From 9 tungsten-doped crystals that contain aluminium, find one with a change in volume per atom of -0.690 %, to within 0.060 %. Candidates are calculated singly with PBE in VASP.

Earlier calculations give the following values of distance to the site's neighbours for the candidates.

<table>
<tr><th>candidate</th><th>crystal structure</th><th>defect</th><th>mean distance to neighbours (Å)</th></tr>
<tr><td>Al2GaInO6</td><td>R3</td><td>W-doped, cell of 40 atoms</td><td>2.127</td></tr>
<tr><td>Al2O3</td><td>R-3c</td><td>W-doped, cell of 40 atoms</td><td>2.091</td></tr>
<tr><td>Ta2NbAl9</td><td>Fmmm</td><td>W-doped, cell of 36 atoms</td><td>2.820</td></tr>
<tr><td>ScAl2InO6</td><td>R3</td><td>W-doped, cell of 40 atoms</td><td>2.120</td></tr>
<tr><td>AlInO3</td><td>R32</td><td>W-doped, cell of 40 atoms</td><td>2.133</td></tr>
<tr><td>Ti3Al2Mo3C4</td><td>P3m1</td><td>W-doped, cell of 48 atoms</td><td>2.111</td></tr>
<tr><td>TaAlPb2O6</td><td>P4/mmm</td><td>W-doped, cell of 40 atoms</td><td>1.966</td></tr>
<tr><td>NbAlFe2</td><td>Heusler</td><td>W-doped, cell of 32 atoms</td><td>2.522</td></tr>
<tr><td>TiTaAl6</td><td>P4/mmm</td><td>W-doped, +1% biaxial strain in the (001) plane, cell of 32 atoms</td><td>2.826</td></tr>
</table>

Guide for the choice: in earlier results for tungsten-doped crystals that contain aluminium, the change in volume per atom is mostly smaller where the distance to the site's neighbours is larger.

The search begins with W-doped TaAlPb2O6, which gives -0.468 %. To bring the value down, W-doped Al2O3 is taken next, since its distance to the site's neighbours is larger (2.091 Å). The result is 2.845 %. Contrary to expectation, the value for W-doped Al2O3 lies further from the target. Clearly more than distance to the site's neighbours matters, so the search goes on. To bring the value down, W-doped TiTaAl6 is taken next, since its distance to the site's neighbours is larger (2.826 Å). The result is -0.685 %. Match found. The search is complete after three runs.